**How the volume per atom of MgZn7O8 (P3m1) depends on biaxial strain in the (0001) plane**

We want the biaxial strain in the (0001) plane at which MgZn7O8 (P3m1) has a volume per atom of 11.617 Å³, give or take 0.020 Å³. I used PBEsol in VASP 6.6.1 to find it. At the moment the only settings I can compute are -3, -2, -1 and 0 %.

I started at 0 %. That gives 11.859 Å³. The current value is too high. The relevant fact here is that stretching a crystal usually gives it more volume. Following it, the next setting is -2 %. That run gives 11.619 Å³. That is within the tolerance, so the search stops here.